Finding the pressure that gives Zr2HfO6 (Immm) a specified minimum direct gap

At which pressure does the minimum direct gap of Zr2HfO6 (Immm) come to 3.86 eV, within 0.01 eV? Calculations with PBE, carried out in CP2K, are used to answer this. Before these calculations, the structures were relaxed with PBEsol. A run may be performed at each of the settings 0, 4, 8, 12 and 16 GPa, but at no other setting.

A first run is made at 0 GPa. It gives 3.76 eV.

The first run, at the extreme setting, gave a value that was too low, which leaves only one direction open. The run at 8 GPa comes next and yields 3.86 eV. The result agrees with the target of 3.86 eV within the tolerance, so the search is complete after two runs.